Calculations with PBE+D3 in SIESTA are used, one candidate at a time, to find which of 15 crystals that contain cadmium reaches a formation energy of -0.569 eV/atom, allowing 0.090 eV/atom. Earlier calculations have already provided the mean nearest-neighbour distance of every candidate, summarised in the table that follows.

| candidate | mean nearest-neighbour distance (Å) |
|---|---|
| Cd4SiSnO8 (P2/m) | 2.063 |
| Cd3HgTeS3 (Cm) | 2.581 |
| Li2CdSiO4 (C222_1) | 1.801 |
| Cd5Te4Se (R3m) | 2.776 |
| CdI2 (P3m1) | 3.016 |
| CdHgSeS (R3m) | 2.581 |
| CdI2 (P6_3mc) | 3.016 |
| Mg3CdF8 (Pm-3m) | 2.209 |
| Cd2HgTe3 (P3m1) | 2.846 |
| MgCd2O3 (Cm) | 2.083 |
| Li4Cd2SiGeO8 (C2) | 1.845 |
| Ba2Sr3CdO6 (Pmm2) | 2.527 |
| CdPO3 (R3) | 1.716 |
| CdI2 (CdI2 type) | 3.016 |
| MgZnCd2Se4 (P222_1) | 2.548 |

The choice is guided by earlier results for crystals that contain cadmium, in which the mean nearest-neighbour distance and the formation energy mostly rise together.

Starting with Li2CdSiO4, the calculation gives -2.216 eV/atom. To bring the result up, a crystal with a larger mean nearest-neighbour distance is needed, and Cd3HgTeS3, with a mean nearest-neighbour distance of 2.581 Å, gives -0.540 eV/atom. With this the result falls inside the tolerance, which identifies the crystal that was looked for.